A search of crystals of space group R-3m for a given volume per atom

Target: a volume per atom of 17.3 Å³, within 0.4 Å³, among 13 crystals of space group R-3m. Method: PBEsol in VASP, one candidate per run. The following table lists the candidates with their mean atomic mass, which is known beforehand.

\begin{tabular}{lr}
\hline
candidate & mean atomic mass (u) \\
\hline
ScAlIn2N4 & 44.70 \\
BaSiF6 & 34.93 \\
Al2SbP & 51.67 \\
Pb5Te3Se2 & 157.67 \\
ZnSn4O5 & 62.02 \\
MgSiSb2 & 73.98 \\
Mg4AlIn3 & 58.58 \\
CoNiTe2 & 93.21 \\
Li2GaNi3 & 43.28 \\
Co3Ir2Si10 & 56.14 \\
Ni2SeS & 57.10 \\
Mn2GaCdNi4 & 65.85 \\
LuSeF & 90.98 \\
\hline
\end{tabular}

The choice of candidates is guided by a trend seen in earlier results for crystals of space group R-3m: where the mean atomic mass is higher, the volume per atom is mostly larger as well.

The first candidate is Mn2GaCdNi4, with a volume per atom of 12.4 Å³. The result lies below the target, which points to a higher mean atomic mass. The next candidate is CoNiTe2, with 93.21 u, and it gives 17.5 Å³. This crystal is the one that was looked for, so the search ends here.